Search among crystals that contain potassium for a crystal with a set minimum direct gap

It is to be found which of 11 crystals that contain potassium reaches a minimum direct gap of 1.277 eV to within 0.200 eV. For this, mBJ calculations in VASP 6.6.1 are run on one candidate at a time. Relaxation of the crystal structures was carried out earlier with PBEsol. The mean atomic mass of each candidate is already known and is listed below.

```json
[
  {"candidate": "KRhO2", "structure": "R-3m", "mean atomic mass (u)": 43.50},
  {"candidate": "KYS2", "structure": "R-3m", "mean atomic mass (u)": 48.03},
  {"candidate": "K2Sn2Se5", "structure": "C2/c", "mean atomic mass (u)": 78.94},
  {"candidate": "KLiTaNbO6", "structure": "R3", "mean atomic mass (u)": 41.59},
  {"candidate": "KMgH3", "structure": "cubic perovskite", "mean atomic mass (u)": 13.29},
  {"candidate": "K2NbBiO6", "structure": "Fm-3m", "mean atomic mass (u)": 47.61},
  {"candidate": "K2PtC2", "structure": "P-3m1", "mean atomic mass (u)": 59.46},
  {"candidate": "K2BiPCO7", "structure": "P2_1/m", "mean atomic mass (u)": 36.85},
  {"candidate": "KNaI2O8", "structure": "R-3m", "mean atomic mass (u)": 36.99},
  {"candidate": "KNaMgF4", "structure": "I4mm", "mean atomic mass (u)": 23.20},
  {"candidate": "KLiS2", "structure": "P6_3/mmc", "mean atomic mass (u)": 27.54}
]
```

Among crystals that contain potassium, a higher mean atomic mass has mostly been found together with a smaller minimum direct gap in earlier results. The choice of the next candidate is guided by this.

A first calculation was made for KMgH3, giving 6.513 eV. Since the result was too high, K2NbBiO6 was chosen next for its higher mean atomic mass of 47.61 u. A value of 1.148 eV was obtained. Since this crystal meets the target, it is taken as the result of the search, which required two runs.